### Screening crystals of space group R-3m by density

The target is a density of 4.86 g/cm³, within 0.10 g/cm³, among 13 crystals of space group R-3m. Each candidate's density is calculated in turn with MACE-MPA-0 in MACE. The table gives the known mean atomic mass of each candidate.

| candidate | mean atomic mass (u) |
|---|---|
| LiAg7O4 | 69 |
| Sn2SeO3 | 61 |
| LaCdPO | 75 |
| Sc2AlGa2N5 | 33 |
| LiCuO2 | 26 |
| NaAlO2 | 20 |
| NaLaO2 | 48 |
| Sn4C3O | 66 |
| Nb2CoNiSi2 | 60 |
| ZrTiN2 | 42 |
| MgO2 | 19 |
| MgZnO2 | 30 |
| Li2Mn3NiO8 | 26 |

Among crystals of space group R-3m, a higher mean atomic mass has mostly gone with a higher density in earlier results. That guided the choice here.

MgO2 comes first. The calculation gives 2.98 g/cm³.

The value is too low, so a higher mean atomic mass is needed. NaLaO2, at 48 u, gives 4.86 g/cm³.

This crystal is the one being sought, so the search ends after two runs.